Calculations with PBE, run in SIESTA, were used to find the share of B replaced by Ga that brings the lattice parameter a of CsBSe3 (P2_1/c) to 7.8600 Å, allowing a deviation of 0.0070 Å. Calculations for this entry are available only at 0, 25, 50, 75 and 100 %.

At 75 %, the starting point, the calculation yields 7.8983 Å.

This is too high, and since a single run does not show which way to go, a second one is made at 25 %, giving 7.7968 Å.

Taking a straight line through the previous two runs, the target falls at about 56 %, and the closest setting that can be used, 50 %, produces 7.8580 Å.

The value is close enough to the target of 7.8600 Å, which ends the search after three runs.